Using MACE-MPA-0+D3(BJ) in MACE 0.3.16, I looked for the biaxial strain in the (0001) plane that brings the volume per atom of WMoTe2Se2 (P-6m2) to 22.8 Å³, to within 0.1 Å³. I should say that runs are possible at -1.2, 0, +1.2 and +2.4 % and at nothing in between.

The first run was at +2.4 %, with a result of 23.2 Å³. The value so far is too high. Since stretching a crystal usually gives it more volume, the next setting belongs on the side that corrects this, so I tried +1.2 %, which gives 22.8 Å³. This result is close enough to 22.8 Å³, so no further runs are needed. The search took two runs in total.